For K4CrCuS4 (I222), we vary the biaxial strain in the (001) plane until the volume per atom matches 25.5 Å³ within 0.1 Å³. All runs use PBEsol in GPAW. The available settings are limited to -1, 0, +1 and +2 %.

The search begins at 0 %, which gives 24.9 Å³. We know that stretching a crystal usually gives it more volume. As the present value is too low, the search continues with +2 % and obtains 25.5 Å³. This value is within the tolerance, which ends the search.